This section follows a search for the biaxial strain in the (010) plane at which the in-plane stress of ReMo3S8 (Pmm2) equals -2.77 GPa within 0.50 GPa, using PBE+D3(BJ) in VASP. Runs exist for -2, -1, +1 and +2 % and for no other settings, so the question has to be answered on this grid.

Our first run is at +1 %. It gives 2.18 GPa.

Our current result is too high. We know from physics that more stretching needs more tensile stress. This points to -1 % as the next setting, and the calculation gives -2.44 GPa.

The result therefore meets the target of -2.77 GPa within the tolerance, and we end the search.